This search looks for the pressure that brings the product of resistivity and mean free path of TaCo3 (Cu3Au type) to 9.266 ×10⁻¹⁶ Ω m² within 0.007 ×10⁻¹⁶ Ω m². All runs use PBEsol in VASP. At present, the calculations can be carried out at 0, 1.5, 3 and 4.5 GPa only.

A first run at 0 GPa comes out at 9.336 ×10⁻¹⁶ Ω m².

Starting from an end setting gave a result that is too high. The search therefore proceeds in the one direction left open, to 1.5 GPa, where the result is 9.269 ×10⁻¹⁶ Ω m². Here the result falls within the tolerance around the target 9.266 ×10⁻¹⁶ Ω m², and the search ends.